We have 11 crystals that contain selenium, and we want to find one with a minimum direct gap of 2.608 eV, within 0.060 eV. The minimum direct gap is calculated with HSE06@PBE in GPAW 26.7.0, one candidate at a time. The atomic positions and cell shapes come from an earlier relaxation with PBEsol.

Before we start, it helps to look at the known mean atomic mass of each candidate, listed below.

| candidate | mean atomic mass (u) |
|---|---|
| Na2SeO3 (P321) | 28.8 |
| MgCdSeS (Pmm2) | 61.9 |
| Zn4TeSeS2 (P-4m2) | 66.5 |
| Mg3Zn3SeS5 (P3m1) | 42.4 |
| ZnGa2Se2S2 (C2) | 61.0 |
| Zn3TeSeS (Imm2) | 72.5 |
| Rb2Se3 (Cmc2_1) | 81.6 |
| SiSnSe2S2 (C2) | 61.5 |
| Rb2PtSe2 (Immm) | 104.8 |
| Y2CdSe4 (spinel) | 86.6 |
| Hg4Pb4SeS7 (Cm) | 120.9 |

Let us use what is already known about crystals that contain selenium. For these crystals, earlier results show that a higher mean atomic mass mostly comes with a smaller minimum direct gap, and this helps us decide which candidate to try. Our first choice is Hg4Pb4SeS7, and the calculation gives 1.760 eV. Too low, so next comes Y2CdSe4 with a lower mean atomic mass of 86.6 u, giving 1.476 eV. Here the rule of thumb fails: Y2CdSe4 takes us away from the target. The mean atomic mass is a useful guide, but not the only thing that counts. We go on to the next step. Since the value is too low, a crystal with a lower mean atomic mass is chosen next. This is ZnGa2Se2S2, with 61.0 u, and it gives 2.771 eV. From a straight line through the two most recent results, we aim for a mean atomic mass of about 64.2 u. The nearest candidate left is Zn4TeSeS2, at 66.5 u, and the calculation gives 1.963 eV. Too low. So the next pick has a lower mean atomic mass. SiSnSe2S2, with 61.5 u, gives 2.633 eV. We can stop here: this crystal meets the target of 2.608 eV.